To find the biaxial strain in its plane at which the minimum direct gap of Bi4Te3Se3 (single layer) comes to 1.21 eV (within 0.01 eV), I ran PBE calculations in VASP. As for the grid, it covers 0, +0.75, +1.5 and +2.25 % and nothing in between, since no other settings could be run.

First try: 0 %, which gives 1.26 eV. With the first run at the end of the range already too high, the search could only move one way. Running +1.5 % gave 1.16 eV. Drawing a straight line through the last two points puts the target near +0.75 %. At +0.75 %, the closest setting available, the result is 1.21 eV. That is within tolerance of the target, so the search stops here.

Here are all the runs described above, in the order I made them:

| strain (%) | minimum direct gap (eV) |
|---|---|
| 0 | 1.26 |
| 1.5 | 1.16 |
| 0.75 | 1.21 |